What strain along [1-100] under uniaxial stress brings the transverse strain of Al2O3 (R-3c) to 0.38 %? We accept anything within 0.04 % and find it with SevenNet-l3i5 calculations in SevenNet. The settings we can run are -1.6, -0.8, +0.8 and +1.6 %, and those are the only ones available to us.

At +0.8 %, our first calculation comes out at -0.19 %. The result is too low. It helps to recall that a crystal that is stretched in one direction usually shrinks across it. Following that, we try -0.8 %, which gives 0.19 %. The linear estimate from the last two runs is about -1.60 %. We take -1.6 %, the nearest setting we have, which gives 0.39 %. That is within the tolerance, and the search stops after three runs.